At which share of B replaced by C does the lattice parameter c of Ta2B (I4/mcm) come to 5.0250 Å, to within 0.0200 Å? Calculations with r2SCAN in the unnamed plane-wave code are used to answer this. Calculations are available only at the following settings: 0, 25, 50, 75 and 100 %.

The search begins at 100 %, where the result is 5.0804 Å. At the extreme setting used first, the value was too high. This leaves only the settings on one side to be tried. The run at 50 % gives 4.9335 Å. A linear estimate based on the last two results places the target near 81 %. The closest setting that can be used is 75 %, and it yields 4.9884 Å. Although the target of 5.0250 Å lies between the results for 75 % and 100 %, two adjacent settings, neither result is within the tolerance, and no further setting remains. Of the two, 75 % is closer, with 4.9884 Å. A linear estimate places the target at about 85 %.